For Li3Al2 (R-3m), I look for the thickness of a film with (0001) faces at which the mean nearest-neighbour distance comes to 2.6813 Å, within 0.0030 Å, using PBE in GPAW 26.7.0. The available runs cover 4.7, 9.4, 14.1 and 18.8 Å, with nothing in between.

At 18.8 Å, the first run comes out at 2.7130 Å. The first run was made at an extreme of the available settings, and the value obtained was too high. Only the settings on one side therefore remain, and 14.1 Å is taken next. It gives 2.7001 Å. Since the last step goes the right way without getting there, I try 4.7 Å, further on, and get 2.6597 Å. The results at 4.7 Å and 14.1 Å lie on either side of the target, so 9.4 Å is next. It gives 2.6826 Å. It falls within the tolerance, which ends the search after four runs.